**WS2 (R3m): setting the band gap by changing the number of layers**

This search looks for the number of layers at which the band gap of WS2 (R3m) comes to 1.98 eV, within 0.04 eV. Each run uses r2SCAN+D3(BJ) in the unnamed plane-wave code. Only the values 1, 2, 3 and 5 layers can be sampled in the calculations.

The starting point is 5 layers. It gives 1.16 eV. Run one used the outermost setting, and the value came out too low. The remaining settings are all on one side. The search moved to 2 layers. This run gave 1.49 eV. Not far enough yet. Continuing in the same direction, the run at 1 layer gives 1.97 eV. This is within the tolerance of the target. The search ends here.